This page records a search for the biaxial strain in the (001) plane that gives Zn2SiGeN4 (Pc) a band gap of 4.06 eV, within 0.02 eV. All runs were made with HSE06@PBE in GPAW 26.7.0. The calculations were done on structures that had previously been relaxed with PBEsol. Runs can be performed at the following settings only: 0, +0.75, +1.5 and +2.25 %.

A first run at 0 % gives 4.19 eV.

Too high a value was returned by the first run, made at an extreme setting. This left settings on a single side, of which +0.75 % was taken next. It gave 4.07 eV.

With this, the target of 4.06 eV is met within the tolerance, and the search is ended.